The task is to find the pressure at which the lattice parameter c of In2AsP (P-4m2) reaches 6.045 Å, within 0.004 Å. Calculations with PBE in CP2K answer this. Calculations are available only at 0, 0.5, 1 and 2 GPa.

The search starts at 0 GPa. The result is 6.081 Å. A result that is too high calls for a change of setting. The change is chosen because pressure usually shortens the lattice parameters. 0.5 GPa is taken next. It yields 6.063 Å. The straight line through the last two points gives 1.00 GPa. The nearest possible setting is 1 GPa. There the value is 6.046 Å. This is within the tolerance. The search ends here.